Which strain along [010] under uniaxial stress brings the volume per atom of AlGaIn2S5O (Cm) to 18.55 Å³ within 0.02 Å³? Runs with PBEsol in VASP 6.6.1 answer this. Calculations exist for -3.6, -2.4, -1.2 and 0 % and for no other settings.

Starting at 0 % yields 18.91 Å³.

The value so far is too high. Since stretching a crystal usually gives it more volume, the next setting is -2.4 %. It gives 18.67 Å³.

A straight line through the last two points gives about -3.6 %. The nearest available setting is -3.6 %. It yields 18.55 Å³.

This lies within the tolerance of the target. The search took three runs.